# Determination of the strain along [001] under uniaxial stress at which LaMg (CsCl type) attains a prescribed basal-plane Drude plasma energy

This problem asks for the strain along [001] under uniaxial stress that brings the basal-plane Drude plasma energy of LaMg (CsCl type) to 3.773 eV, within 0.003 eV. Each run is a PBEsol calculation in the unnamed plane-wave code. Calculations can be carried out only at the following settings: -2, -1, +1 and +2 %.

The initial calculation at +1 % yields 3.779 eV. The value is too high, but the direction in which to move is not yet known. A second run is therefore made at +2 %, giving 3.772 eV. This lies within the tolerance of the target value, and no further runs are needed.